**Search over biaxial strain in the (001) plane for a target density of states near the Fermi level in PtRhO4 (Pmmm)**

Our aim was to locate the biaxial strain in the (001) plane at which PtRhO4 (Pmmm) has a density of states near the Fermi level of 0.56 states/eV per atom, allowing a deviation of 0.01 states/eV per atom, and we did this through a series of PBEsol calculations in CP2K 2026.2. Before these calculations, the crystal structures had been relaxed with PBE. The calculations could only be carried out at -2.4, -1.2, 0, +1.2 and +2.4 %, so the answer has to be read from these settings.

The search opened with a run at 0 %, which gave 0.59 states/eV per atom.

The result lay too high. To learn which way to move, we ran a second calculation at +2.4 %, giving 0.64 states/eV per atom.

From a linear estimate based on the last two runs we expected the target at about −1.4 %, so we ran at −1.2 %, the closest setting available, and obtained 0.56 states/eV per atom.

This lies within the tolerance, so the search ended here after three runs.